**Which of the point defects in crystals that contain aluminium has the wanted defect formation energy**

The question is which of 10 point defects in crystals that contain aluminium has a defect formation energy of 1.240 eV to within 0.200 eV. The defect formation energy is obtained candidate by candidate from rev-vdW-DF2 calculations in VASP. We begin from the outward shifts of the neighbours obtained in earlier calculations, shown for each candidate in the table that follows.

```
candidate  crystal structure                                      defect  mean outward shift of neighbours (Å)
AlB3N4                    Pm   N vacancy (site 3 of 4), cell of 31 atoms                                  0.14
AlHO2                 Cmc2_1                 H vacancy, cell of 31 atoms                                  0.08
AlSe                    C2/m                Al vacancy, cell of 35 atoms                                 -0.42
Al2Te3                    R3  Te vacancy (site 1 of 4), cell of 29 atoms                                 -0.39
Al2CdSnO6              P-3m1  O vacancy (next to 3 Al), cell of 29 atoms                                 -0.04
AlCoBi2O6               Pmm2  O vacancy (next to 1 Al), cell of 29 atoms                                  0.86
Al2PN                    R3m                 P vacancy, cell of 51 atoms                                 -0.22
Al2SeS                 P-6m2          Se-on-S antisite, cell of 32 atoms                                  0.04
AlBN2                     Cm                 B vacancy, cell of 31 atoms                                  0.23
AlPSe4                  I222          Se-on-P antisite, cell of 36 atoms                                  0.23
```

To decide which candidate to try, we rely on earlier results for point defects in crystals that contain aluminium, in which those with a larger outward shift of the neighbours mostly also have a higher defect formation energy.

The N vacancy in AlB3N4 is calculated first, and its defect formation energy is 4.556 eV.

The value is too high. A smaller outward shift of the neighbours should help, so we take the Te vacancy in Al2Te3, whose outward shift of the neighbours is -0.39 Å, and obtain 0.658 eV.

Drawing a straight line through the last two results, we expect the target near an outward shift of the neighbours of -0.31 Å. The closest remaining candidate is the P vacancy in Al2PN (-0.22 Å), which yields 1.251 eV.

This crystal satisfies the target of 1.240 eV, which ends the search.